The question: which of 10 crystals that contain potassium has a formation energy of -1.362 eV/atom, within 0.100 eV/atom? We calculate the formation energy with MACE-MPA-0 in MACE, one candidate at a time. For reference, these are the mean nearest-neighbour distances of the candidates from earlier calculations.

```
candidate  structure  mean nearest-neighbour distance (Å)
KNdO2           R-3m                               2.5445
KNb2BiO6        Pmm2                               2.1504
KIn2PC          P4mm                               2.5374
K2NbSbO6       Fm-3m                               2.1807
KGdSn2O6      P4/mmm                               2.1948
KYNb2O6       P4/mmm                               2.1786
K2BaS2         P-3m1                               3.1168
K2Pb2SbP        P3m1                               3.0687
KLuTe2          R-3m                               3.1749
K6BiAs        P4/mmm                               3.6127
```

For crystals that contain potassium, earlier results suggest a simple rule: a larger mean nearest-neighbour distance mostly means a higher formation energy. We follow it here.

We begin with K2NbSbO6, which gives -2.150 eV/atom.

That is too low, so next we take a crystal with a larger mean nearest-neighbour distance: KNdO2, whose mean nearest-neighbour distance is 2.5445 Å. It gives -2.746 eV/atom.

Contrary to the tendency, the result for KNdO2 moves away from the target. Other factors besides the mean nearest-neighbour distance matter, and we go on. Since the result is below the target, we pick KLuTe2, with a larger mean nearest-neighbour distance of 3.1749 Å. Result: -1.378 eV/atom.

That is within the tolerance, so the search is over.